For Li2Se (antifluorite), we look for the share of Li replaced by Na that brings the volume per atom to 21.40 Å³, to within 0.40 Å³, using PBE calculations in the unnamed plane-wave code. The available settings are limited to 0, 37.5, 50, 87.5 and 100 %.

First up is 0 %, giving 18.06 Å³.

Run one used an extreme setting, and its value was too low. That leaves settings on one side only, and 37.5 % comes next, giving 21.57 Å³.

That falls within tolerance, which finishes the search in two runs.